I want to find, among 15 crystals of space group P-3m1, one with a mean nearest-neighbour distance of 2.62 Å, within 0.03 Å. I compute the candidates one after another with MACE-MPA-0 in MACE. The mean atomic mass is already known for each candidate:

| candidate | mean atomic mass (u) |
|---|---|
| YScV2O6 | 33.17 |
| TiNb2N3 | 45.95 |
| TiZnAg2O4 | 49.12 |
| LuScGa2O6 | 45.54 |
| Ag2Au3Pd4Sn3 | 132.37 |
| NaVS2 | 34.51 |
| Ba3Ta2ZnO9 | 65.55 |
| InCu | 89.18 |
| MgScAu6 | 156.39 |
| Ba2NaLiPd2H6 | 43.62 |
| Ba3Zr2SnO9 | 57.14 |
| Ba3ZrSn2O9 | 58.98 |
| AuRhSn2 | 134.32 |
| CrWN2 | 65.96 |
| Ba2TiMoS6 | 61.08 |

Earlier results for crystals of space group P-3m1 show that those with a higher mean atomic mass mostly have a larger mean nearest-neighbour distance. I use this to guide the choice of the next candidate.

I begin with Ba2NaLiPd2H6 and obtain a mean nearest-neighbour distance of 2.05 Å.

The last value is too low. I continue with Ag2Au3Pd4Sn3, whose mean atomic mass of 132.37 u is higher, and get 2.80 Å.

The value is above the target. I move to InCu, whose mean atomic mass is lower (89.18 u), and obtain 2.61 Å.

That matches the target of 2.62 Å within the tolerance, and I stop after three runs.